# Locating the pressure at which AlGa3Sb4 (P3m1) attains a given mean nearest-neighbour distance

We seek the pressure at which the mean nearest-neighbour distance of AlGa3Sb4 (P3m1) equals 2.624 Å to within 0.005 Å. The calculations use SevenNet-0 as implemented in SevenNet. Runs are limited to 0, 2, 4 and 6 GPa, and no intermediate settings are available.

At 0 GPa, the starting point, the result is 2.692 Å. So far the value is too high. It is known that pressure usually brings the atoms closer together. The search therefore moves to 2 GPa, which gives 2.656 Å. From the last two runs, a linear estimate puts the target at roughly 3.8 GPa. The run at 4 GPa, the nearest available setting, gives 2.625 Å. The deviation from the target is now within the tolerance. In all, three runs were made.